This search looks for the biaxial strain in the (0001) plane that gives CdCl2 (R-3m) a minimum direct gap of 3.372 eV, within 0.004 eV. All runs use LDA (VWN)+SOC in FLEUR. Before these calculations, all structures were relaxed with r2SCAN+D3(BJ). The available settings are -1.5, -0.75, 0, +0.75 and +1.5 %, and no others can be run.

Our first run is at 0 %, with a result of 3.348 eV. The value is too low, but one run does not show the direction. We try +0.75 % next and get 3.259 eV.

Moving the other way, the run at -0.75 % gives 3.362 eV. The last step went the right way but not far enough, so we go further, to -1.5 %. It gives 3.372 eV. This is close enough to the target of 3.372 eV, which ends the search after four runs.